For RbBe2BO3F2 (R32), the task is to find the biaxial strain in the (0001) plane at which the density comes to 2.984 g/cm³, give or take 0.006 g/cm³. The runs were done with PBEsol in VASP. One thing to be aware of is that the setting cannot be varied freely. Runs are possible at -3.6, -2.4, -1.2 and 0 % and at no other values.

A first run at -1.2 % gives 2.968 g/cm³. The current result is too low, and stretching a crystal usually lowers its density. Putting those two together, the next setting to try was -2.4 %. It gave 2.996 g/cm³. The search ends without a match. The target of 2.984 g/cm³ falls between the results for the neighbouring settings -2.4 % and -1.2 %, and both miss it by more than the tolerance. -2.4 % comes closest, with 2.996 g/cm³. Interpolating linearly, the target would be reached at roughly -1.9 %.